Y3AlNiS7 (P6_3): setting the density by biaxial strain in the (0001) plane

For Y3AlNiS7 (P6_3), we search for the biaxial strain in the (0001) plane that gives a density of 3.918 g/cm³, with a tolerance of 0.007 g/cm³. The calculations use PET-OMat-S in UPET. The available settings are -2, -1, 0 and +1 %. Nothing in between can be computed.

The first setting is +1 %, which gives 3.882 g/cm³. A value that is too low has to be corrected, and because stretching a crystal usually lowers its density, the correction means going to -1 %. That run gives 3.970 g/cm³. A linear estimate from the last two runs points to about +0.2 %. We take 0 %, the closest available setting, and get 3.921 g/cm³. That falls within the tolerance, so the search is finished.